The question here is which of 12 indium-doped crystals has a maximum gap near the Fermi level of 0.715 eV, within 0.100 eV, where the maximum gap near the Fermi level is calculated with PBEsol in the unnamed plane-wave code one candidate at a time.

We start from the change in volume per atom of each candidate, which earlier calculations provide, as shown in the following table.

```
candidate,crystal structure,defect,change in volume (%)
LiGe2N3,Cmc2_1,"In-doped, cell of 36 atoms",2.42
MgSnAsP,I2_12_12_1,"In-doped, cell of 40 atoms",1.01
ZnCu2SiS4,Pmn2_1,"In-doped, cell of 32 atoms",2.66
BiFeO3,R3c,"In-doped, cell of 40 atoms",2.71
CaV2O5,Pmmn,"In-doped, cell of 32 atoms",2.02
ScTaPb2O6,Amm2,"In-doped, cell of 40 atoms",-0.09
Bi2SeO2,I4/mmm,"In-doped, cell of 25 atoms",-1.15
ZnCd4Te4Se,I-4m2,"In-doped, cell of 50 atoms",0.78
YAl3B4O12,R32,"In-doped, cell of 40 atoms",4.96
Pb5TeSeS3,R3m,"In-doped, cell of 40 atoms",-0.90
MgSe,rock salt,"In-doped, cell of 54 atoms",0.97
ZrO2,Pca2_1,"In-doped, cell of 24 atoms",1.22
```

The choice is guided by a pattern seen in earlier results for indium-doped crystals: a larger change in volume per atom mostly comes with a larger maximum gap near the Fermi level. Starting with In-doped CaV2O5, the maximum gap near the Fermi level is 1.209 eV. That is too high, so a crystal with a smaller change in volume per atom is next: In-doped ZrO2, whose change in volume per atom is 1.22 %. It gives 3.839 eV. Contrary to the rule of thumb, In-doped ZrO2 takes us further from the target, which shows that the change in volume per atom alone does not decide the outcome. We carry on from here. Because the result is too high, we choose In-doped Bi2SeO2 next, whose change in volume per atom of −1.15 % is smaller. Its value is 0.695 eV. Since the result agrees with the target value, 0.715 eV, within the tolerance, this is the crystal we wanted.